# Looking through crystals of space group P3m1 for the target minimum optical phonon frequency

Which of 10 crystals of space group P3m1 reaches a minimum optical phonon frequency of 94.0 cm⁻¹, within 3.0 cm⁻¹? We compute candidates one by one using PBEsol in the unnamed plane-wave code. Earlier calculations give the mean nearest-neighbour distance for each candidate, listed in the table below.

```
candidate	mean nearest-neighbour distance (Å)
Al2InBiAs2	2.564
ZnCd2Se3	2.535
Hg4Se3S	2.613
Al3GaIn2As6	2.484
ZrHf2VN4	2.191
CuInS2	2.325
TiTaC	2.135
In3AsP2	2.559
SiGe7	2.429
AlGa3Sb4	2.647
```

Earlier results for crystals of space group P3m1 show that those with a larger mean nearest-neighbour distance mostly have a lower minimum optical phonon frequency. This guides the choice of candidates.

1. CuInS2 goes first, with a minimum optical phonon frequency of 42.0 cm⁻¹.
2. Since the value is too low, we try TiTaC, which has a smaller mean nearest-neighbour distance (2.135 Å). Result: 168.9 cm⁻¹.
3. From the last two results, a straight line places the target at a mean nearest-neighbour distance of about 2.247 Å. ZrHf2VN4, with 2.191 Å, lies closest and yields 95.3 cm⁻¹.

This crystal is the one the search looks for, so it stops here.